For BaSrO2 (R-3m), we search for the biaxial strain in the (0001) plane that gives a density of 5.70 g/cm³ within 0.02 g/cm³, calculating each setting with rigid-ion Morse in LAMMPS 22 Jul 2025. Keep in mind that calculations are available only at -4.5, -3, -1.5 and 0 %, so the answer has to be one of these settings.

A first run at -4.5 % gives 5.95 g/cm³.

So far the result is too high. Recall that stretching a crystal usually lowers its density. Following that, we try -1.5 % next and obtain 5.76 g/cm³.

The linear estimate through the last two runs is about -0.6 %. At 0 %, the nearest setting available, the result is 5.67 g/cm³.

There is no setting that works. The target of 5.70 g/cm³ falls between the results of the neighbouring settings -1.5 % and 0 %, and neither result is close enough. We take 0 %, the closer of the two, which gives 5.67 g/cm³. Connecting the two results with a straight line, the target is reached at about -0.5 %.